The task is to tune the share of Zn replaced by Mg for ZnTe (zinc blende) until its density is 4.2 g/cm³, give or take 0.1 g/cm³. Each run is a PBEsol calculation in Quantum ESPRESSO. The available settings are 0, 25, 50, 75 and 100 %. No other values can be run.

First run: 0 %. Result: 5.7 g/cm³. The first run used the setting at one end of the range, and its value came out too high. Only settings on one side remain, so 25 % is next. It gives 5.2 g/cm³. The linear estimate from the last two runs is about 75 %. We take 75 %, the closest available setting. The result is 4.2 g/cm³. Close enough. The search stops after three runs.